### Identifying a crystal with a set maximum zone-centre phonon frequency without LO shift among crystals that contain aluminium

One at a time, 13 crystals that contain aluminium are calculated with PBE in the unnamed code until one gives a maximum zone-centre phonon frequency without LO shift of 641.02 cm⁻¹ within 20.00 cm⁻¹. From earlier calculations, the mean nearest-neighbour distance of every candidate is already known and is given in the following table.

| candidate | mean nearest-neighbour distance (Å) |
|---|---|
| GaAlAs2 (Pmn2_1) | 2.48 |
| AlSn (NiAs type) | 2.86 |
| LaYAl2O6 (P-3m1) | 1.96 |
| AlAg (P2_13) | 2.68 |
| AlGaCu2S4 (I-4) | 2.30 |
| AlGaO3 (cubic perovskite) | 1.99 |
| YScAlN3 (P3m1) | 2.23 |
| LuSc2AlO6 (R3) | 2.01 |
| KTi2AlO6 (P4/mmm) | 2.05 |
| Al6CoNi3Ru2 (Cmmm) | 2.50 |
| AlGaCu2O4 (P-3m1) | 1.90 |
| AlInP2 (P-4m2) | 2.44 |
| Cr4AlCuS8 (F-43m) | 2.32 |

Within crystals that contain aluminium, previous results link a larger mean nearest-neighbour distance mostly to a lower maximum zone-centre phonon frequency without LO shift. The next candidate is chosen with this in mind.

1. We begin with AlGaCu2S4, obtaining 415.81 cm⁻¹.
2. A smaller mean nearest-neighbour distance is needed, and AlGaO3 (1.99 Å) is calculated next, returning 798.88 cm⁻¹.
3. A straight line through the last two results puts the target at a mean nearest-neighbour distance of about 2.12 Å. Closest among those left is KTi2AlO6 (2.05 Å), which gives 902.24 cm⁻¹.
4. This departure for KTi2AlO6 shows that mean nearest-neighbour distance does not fully determine the outcome. We continue with the remaining candidates. A larger mean nearest-neighbour distance is needed, and YScAlN3 (2.23 Å) is calculated next, returning 647.31 cm⁻¹.

Since this agrees with the target of 641.02 cm⁻¹, the search ends with this crystal.